For ZnO (wurtzite), we search for the share of Zn replaced by Cd that gives a mean nearest-neighbour distance of 2.0448 Å within 0.0100 Å, using r2SCAN in the unnamed code. A run is possible at 0, 33.3, 66.7, 83.3 and 100 %, and at no setting in between or beyond.

The search begins at 83.3 %, which gives 2.0976 Å. That is too high, and one run does not show which way to go, so a second run follows at 100 %. It gives 2.1903 Å.

A straight line through the last two runs reaches the target at about 74 %. The nearest available setting is 66.7 %, which gives 2.0398 Å. The result is close enough to the target, and no further run is needed.